## Which of the films that contain nitrogen has the wanted electron affinity?

Here the question is which of 11 films that contain nitrogen reaches an electron affinity of 2.242 eV, within 0.100 eV. The candidates are calculated with TPSS in VASP 6.6.1, one at a time. These calculations start from structures that had been relaxed with r2SCAN, not with the method used for the values themselves.

For each candidate, the band gap is known from earlier calculations:

```
candidate	crystal structure	film	band gap (eV)
Sc5InN6(100)	C2/m	9.6 Å	0.67
AlBN2(11-20)	P3m1	7.1 Å	2.67
H4BrN(110)	P-43m	11.2 Å	4.05
Ge3N4(0001)	P6_3/m	7.7 Å	0.97
CsCSN(100)	Pnma	8.2 Å	4.38
GaAlN2(100)	Pca2_1	13.6 Å	2.27
Hf2N2O(101)	I4/mmm	7.4 Å	2.68
CaLiN(010)	Pnma	3.6 Å	0.33
ScAlN2(11-20)	P3m1	10.0 Å	2.30
TaNO(001)	P2_1/c	10.3 Å	1.98
InN(10-10)	wurtzite	12.3 Å	0.21
```

Earlier results for films that contain nitrogen show that those with a larger band gap mostly have a smaller electron affinity, and this guides the choice of candidates. Our first choice is Sc5InN6(100), and its electron affinity turns out to be 2.681 eV. Too high. Ge3N4(0001), with a larger band gap of 0.97 eV, comes next. It yields 4.955 eV. With Ge3N4(0001), the value moved away from the target rather than towards it. The band gap alone does not decide the outcome, so the search goes on. To bring the value down, the next candidate needs a larger band gap. That is H4BrN(110), with 4.05 eV, which gives 1.569 eV. As the value falls short of the target, a crystal with a smaller band gap is chosen next. This is Hf2N2O(101), at 2.68 eV, and the result is 2.264 eV. This crystal therefore meets the target, and the search stops after four runs.